The task is to find which of 11 crystals that contain nickel comes to a maximum atomic spin moment of 3.632 μB, allowing 0.070 μB. The candidates are calculated with rSCAN in VASP 6.6.1, one at a time. Before these calculations, the crystal structures were relaxed with PBEsol, which is another method.

The following table shows the density of states near the Fermi level of the candidates, which is known from earlier calculations.

| candidate | structure | DOS within 0.2 eV of the Fermi level (states/eV per atom) |
|---|---|---|
| Fe3Ni3Pt2 | P4mm | 0.6 |
| FeNiPdPt | P4/mmm | 0.6 |
| FeCoNi2 | R3m | 0.9 |
| CoNiSi | half-Heusler | 1.2 |
| Co2NiRu | Cm | 1.0 |
| FeNiPt2 | P4/mmm | 0.6 |
| Mn3Ni5 | Im-3m | 0.7 |
| CoNi3 | P4/mmm | 0.9 |
| FeNi6Pt | P4/mmm | 1.0 |
| MnNi2Si | Heusler | 0.5 |
| Fe3NiN | Pm-3m | 0.7 |

For crystals that contain nickel, previous calculations suggest that a higher density of states near the Fermi level usually goes together with a smaller value of the maximum atomic spin moment. The search made use of this trend.

Fe3NiN is calculated first, with a result of 2.681 μB. Since the result is below the target, a crystal with a lower density of states near the Fermi level is chosen next. This is MnNi2Si, whose density of states near the Fermi level is 0.5 states/eV per atom, and it gives 3.639 μB. This result is close enough to the target of 3.632 μB, so the search ends with this crystal after two runs.